The aim here is to find the biaxial strain in the (0001) plane at which LiNO3 (R-3c) has a volume per atom of 9.67 Å³, give or take 0.02 Å³, using calculations with PBEsol in ABINIT 10.8.3. Any answer has to come from a short list, since runs are available at 0, +0.8, +1.6 and +2.4 % and nowhere in between.

A first calculation at +1.6 % comes out at 9.74 Å³.

Because stretching a crystal usually gives it more volume, a value that is too high points towards +0.8 %. Running that setting yields 9.62 Å³. The search ends without a match. The target of 9.67 Å³ lies between the results for +0.8 % and +1.6 %, which are neighbouring settings, but neither comes within the tolerance. The closer of the two is +0.8 %, at 9.62 Å³, and a straight line between the two results would reach the target at about +1.13 %.